Task: among 13 crystals that contain aluminium, find one with a minimum direct gap of 2.631 eV ± 0.200 eV. Candidates are calculated one by one with HSE06 in VASP. Prior to these calculations, all structures had been relaxed with r2SCAN. The mean atomic mass, already known, is listed for each candidate:

\begin{tabular}{lrr}
\hline
candidate & structure & mean atomic mass (u) \\
\hline
GaAlAs2 & Pmn2\_1 & 61.64 \\
ScAl3C3 & P6\_3/mmc & 23.13 \\
AlGa5Sb6 & P3m1 & 92.18 \\
SrAl2PbO6 & R32 & 44.48 \\
AlIn2N3 & Immm & 49.77 \\
Al2Ga4Sb3As3 & P3m1 & 76.91 \\
ScAlO3 & R3m & 23.99 \\
Al3Ga5C6 & Pm & 35.83 \\
AlGa4Sb2As3 & R3m & 77.42 \\
AlP & P4\_2/mnm & 28.98 \\
Y2AlInN4 & P3m1 & 46.96 \\
Al4InSb5 & R3m & 83.15 \\
ScAlO3 & R32 & 23.99 \\
\hline
\end{tabular}

Among crystals that contain aluminium, earlier results indicate that a higher mean atomic mass mostly goes with a smaller minimum direct gap. The choice of candidates was guided by this.

The search begins with AlGa5Sb6, which gives 0.882 eV. Too low. Next is GaAlAs2, whose mean atomic mass is lower (61.64 u). Result: 1.843 eV. From a straight line through the latest two points, a mean atomic mass of about 36.60 u is expected. Al3Ga5C6 (35.83 u) is calculated next: 1.959 eV. Below target, hence a candidate with a lower mean atomic mass: ScAlO3 (R3m) (mean atomic mass 23.99 u) gives 4.894 eV. A straight line through the last two results puts the target at a mean atomic mass of about 33.12 u. Of those left, AlP comes nearest (28.98 u) and gives 2.598 eV. This result meets the target of 2.631 eV, so the crystal sought has been found, after five runs.